The aim is a mean nearest-neighbour distance of 1.723 Å for LiC (Immm), within 0.001 Å, by changing the biaxial strain in the (010) plane. Each setting was calculated with PBEsol+D3(BJ), using SIESTA. Since the calculations can only be done at 0, +1, +2 and +3 %, the question really comes down to which of these settings gets closest.

I started at 0 %, which gives 1.720 Å. The current result is too low, and stretching a crystal usually moves its atoms apart. Putting those two together, the next setting to try was +2 %. It gave 1.726 Å.

From the last two runs, a linear estimate gives about +1.0 %. Taking the nearest available setting, +1 %, the result is 1.723 Å. That is within the tolerance, so the search stops here.